**The biaxial strain in the (0001) plane needed for a target minimum direct gap in ScGa2InO6 (R3)**

The question for this entry: at which biaxial strain in the (0001) plane does the minimum direct gap of ScGa2InO6 (R3) reach 2.531 eV, within 0.020 eV? We answer it with PBEsol calculations in Quantum ESPRESSO 7.5. Only 0, +0.75, +1.5 and +2.25 % are available as settings for a run.

We start at 0 % and get 2.987 eV. Because the first run already used an extreme setting and its value was too high, the search can only move in one direction. We tried +1.5 % next, which gives 2.696 eV. Drawing a straight line through the last two points puts the target near +2.35 %. So we go to +2.25 %, which gives 2.542 eV. This is close enough to the target of 2.531 eV, and the search stops after three runs.

The runs described above are listed below in the order in which they were made.

| strain (%) | minimum direct gap (eV) |
|---|---|
| 0 | 2.987 |
| 1.5 | 2.696 |
| 2.25 | 2.542 |